The search covers 13 crystals of space group P3m1 that contain nitrogen, looking for a shear modulus of 185 GPa with a tolerance of 6 GPa. Each candidate is calculated separately with PET-MAD-S 1.6 in UPET 0.3.1.

For each candidate, the formation energy is known from earlier calculations and appears in the following table.

| candidate | formation energy (eV/atom) |
|---|---|
| HfTiVN3 | -1.7028 |
| ZrV5CN5 | -1.1292 |
| In6SbAs3N2 | -0.0232 |
| Al6SbAs3N2 | -0.4285 |
| HfTiNbN3 | -1.6949 |
| Ga6SbAs3N2 | -0.1092 |
| In3P2N | -0.1360 |
| Al3PN2 | -1.0291 |
| Ga3SbPN | -0.0866 |
| Ta2VCN2 | -1.0478 |
| AlGa3In2N6 | -0.5735 |
| GaInN2 | -0.3203 |
| Ti2W3CN4 | -0.9176 |

Within crystals of space group P3m1 that contain nitrogen, those with a higher formation energy have mostly shown a lower shear modulus in earlier results, and the selection follows this rule. Calculation starts with Ta2VCN2, whose shear modulus comes out at 211 GPa. With the result above the target, the search moves to a higher formation energy and takes Ti2W3CN4 (-0.9176 eV/atom), which gives 182 GPa. This is the crystal sought, and the search ends.